The density of MgCdC12 (P6/mmm) was to be brought to 3.516 g/cm³, within 0.040 g/cm³, by choice of the pressure. The runs used PBEsol in GPAW. Only the settings 0, 5, 10, 15 and 20 GPa were available for the runs.

The search began at 0 GPa, which gave 2.817 g/cm³. So far the value had been too low. It is known that pressure raises the density. On that basis 10 GPa was chosen next, and it gave 3.349 g/cm³. A straight line through the last two runs reached the target at about 13.1 GPa. The nearest setting available, 15 GPa, gave 3.514 g/cm³. This was within the tolerance, and the search ended after three runs.